Matching a target density within a set of crystals that contain calcium

Which of 14 crystals that contain calcium has a density of 10.141 g/cm³, within 0.300 g/cm³? To find out, we calculate the density for one candidate after another with PBE in VASP 6.6.1.

We already have the mean atomic mass for all candidates, and it is listed here.

```
candidate           mean atomic mass (u)
Ca2Mg4Bi3As (Cm)                    87.9
CaMgF4 (Cmmm)                       23.4
CaInAu2 (Heusler)                  137.2
Ca3AsN (Pm-3m)                      41.8
CaCu3Pt4O12 (Im-3)                  60.2
Ca2Ag2SbAs (Pmm2)                   82.1
Ca2HfSnO6 (Amm2)                    47.3
CaMo6S8 (R-3)                       58.2
CaLi4CdSi2 (R-3m)                   29.6
CaTiSeO2 (P3m1)                     39.8
CaAgP (P-62m)                       59.6
CaCd2P2 (P-3m1)                     65.4
BaCaLaAsO6 (F-43m)                  48.7
Sr3CaPtO6 (R-3c)                    54.0
```

The choice is guided by a pattern seen in earlier results for crystals that contain calcium: a higher mean atomic mass mostly comes with a higher density.

For Ca3AsN, the first candidate, the calculation yields 3.200 g/cm³. Below target. The next choice is CaInAu2, with a higher mean atomic mass of 137.2 u. Its result is 10.348 g/cm³. This crystal meets the tolerance, and the search closes after two runs.